### A target elastic constant C11 among crystals of three elements

We look for an elastic constant C11 of 191 GPa, to within 10 GPa, among 17 crystals of three elements, calculating the candidates one by one with MACE-MPA-0 in MACE. Before starting, we gather the mean nearest-neighbour distances of the candidates from earlier calculations, as shown in the table below.

| candidate | structure | mean nearest-neighbour distance (Å) |
|---|---|---|
| Hf2AlC | P6_3/mmc | 2.447 |
| FeCoNi | I4mm | 2.490 |
| MgSc2O4 | R3m | 2.037 |
| CoMo6Se8 | R-3 | 2.534 |
| ZrHf3N4 | P4/mmm | 2.250 |
| WTeO6 | P4/mmm | 1.919 |
| Hf2VRu | P4/mmm | 2.825 |
| NbVO4 | P-4m2 | 2.037 |
| In4NiCu | I422 | 2.765 |
| In4CN3 | Pm-3m | 2.350 |
| W4MoN5 | P-6m2 | 2.167 |
| GdSeS | P4/nmm | 2.837 |
| VMnP | P4/nmm | 2.375 |
| Al2AsP | R-3m | 2.558 |
| V3AlC2 | P6_3/mmc | 2.132 |
| Nb5C2N3 | R-3m | 2.212 |
| Fe3Mo3Sn2 | P-6m2 | 2.560 |

Among crystals of three elements, a larger mean nearest-neighbour distance has mostly gone together with a lower elastic constant C11 in earlier results. This helps us decide which candidate to try.

The first candidate is Hf2AlC, and its elastic constant C11 comes out as 267 GPa.

To bring the result down, we choose Fe3Mo3Sn2, whose mean nearest-neighbour distance is larger at 2.560 Å. The calculation gives 187 GPa.

This crystal meets the target of 191 GPa within the tolerance, which ends the search after two runs.